# Screening crystals that contain cobalt by their formation energy

Among 13 crystals that contain cobalt, one is sought whose formation energy is −0.638 eV/atom within 0.030 eV/atom. Calculations with MACE-MPA-0 in MACE are run on one candidate after another.

From earlier calculations, we already know the mean nearest-neighbour distance of every candidate. The table lists them.

| candidate | structure | mean nearest-neighbour distance (Å) |
|---|---|---|
| CoRu | NiAs type | 2.577 |
| Co5Ru3 | P3m1 | 2.503 |
| Mn2CoNiP2 | Pmn2_1 | 2.247 |
| Fe3CoNiPd | Amm2 | 2.542 |
| Al5CoNi | Cm | 2.493 |
| Co2NiRu2Si10 | Cm | 2.343 |
| CeCo2SiGe | I4mm | 2.459 |
| MnCo2Si | Heusler | 2.427 |
| CoCu3Ag | Imm2 | 2.544 |
| Co2NiPtSi8 | C2/m | 2.330 |
| Co3Ni3Cu2 | P4mm | 2.494 |
| CoPdRu2Si8 | P4mm | 2.398 |
| Co4RuSi10 | I4/mmm | 2.338 |

Among crystals that contain cobalt, a larger mean nearest-neighbour distance has mostly gone with a higher formation energy in earlier results. That guides the choice here.

First up is CoRu, with a formation energy of 0.178 eV/atom. The result is too high. We move to Co2NiPtSi8, whose mean nearest-neighbour distance is smaller at 2.330 Å, and get −0.447 eV/atom. The linear estimate is a mean nearest-neighbour distance of about 2.255 Å. Mn2CoNiP2, whose mean nearest-neighbour distance is 2.247 Å, comes nearest and gives −0.638 eV/atom. This crystal meets the target, and we stop.